Screening crystals that contain lead by elastic constant C13

Using MACE with MACE-MPA-0, candidates from 13 crystals that contain lead are calculated one by one until the elastic constant C13 matches 45.94 GPa within 2.00 GPa.

From earlier calculations, the mean nearest-neighbour distance is already known for each candidate:

```
candidate    structure  mean nearest-neighbour distance (Å)
SrPbO3            P3m1                                 2.31
TiAl2PbO6       P4/mmm                                 1.99
Sn2PbO4       P4_2/mbc                                 2.20
CdPbTe2           P3m1                                 2.96
HfSi3PbO9        P-6c2                                 1.74
Ba2GePbO6       P4/mmm                                 2.18
GePbC             P3m1                                 2.20
ZnCuPb2O6           R3                                 2.08
CaPt3PbO8          R3m                                 2.10
Cd2Pb3Te4Se       R-3m                                 3.11
SiGePb            P3m1                                 2.54
CdSnPb4Te6       P-3m1                                 3.20
GePb2C           P-4m2                                 2.46
```

Among crystals that contain lead, earlier results show that a larger mean nearest-neighbour distance mostly goes with a lower elastic constant C13. We use this to choose the next candidate.

1. First, CaPt3PbO8 is calculated, giving 74.38 GPa.
2. Since the result is too high, we pick a crystal with a larger mean nearest-neighbour distance, namely SiGePb (2.54 Å), and get 34.06 GPa.
3. Drawing a straight line through the last two results gives a mean nearest-neighbour distance of about 2.41 Å. The closest remaining candidate is GePb2C, at 2.46 Å, which gives 47.55 GPa.

Since the result lies within the tolerance, the search is over and this crystal is the one sought.